### Search among crystals that contain gallium for a target effective electron mass

The target is an effective electron mass of 0.34 mₑ, within 0.02 mₑ. The candidates are 9 crystals that contain gallium. Each run uses SCAN in VASP 6.6.1 on one candidate. Atomic positions and cells were relaxed beforehand with PBEsol. Earlier calculations give the minimum direct gap for every candidate. They are listed below.

```
candidate	structure	minimum direct gap (eV)
AlGa2InO6	P-3m1	2.79
AlGaS3	Cm	1.74
Al2GaBN4	P3m1	3.94
K2NaGaAs2	Ibam	1.33
AlGaSbP	Pmm2	0.60
ZnGa2Te4	I-4	1.41
Al2GaIn2Sb5	Cm	0.50
GaIn3O6	R3	2.07
AlGaCu2O4	P-3m1	2.63
```

Within crystals that contain gallium, the effective electron mass is mostly larger where the minimum direct gap is larger. This rule from earlier results directs the search.

The first run is for AlGaS3. It gives 0.56 mₑ. This result is too high. A crystal with a smaller minimum direct gap is therefore next. This is AlGaSbP, with a minimum direct gap of 0.60 eV. It gives 0.16 mₑ. The last two results define a straight line. It reaches the target at a minimum direct gap of about 1.11 eV. K2NaGaAs2 is nearest among those left, at 1.33 eV, and it gives 0.15 mₑ. The value for K2NaGaAs2 moved away from the target. This shows that the minimum direct gap is only part of the picture. The search proceeds. Since the value is too low, we choose ZnGa2Te4, with a larger minimum direct gap of 1.41 eV, and obtain 0.35 mₑ. This value is close enough to the target. No further crystal is checked.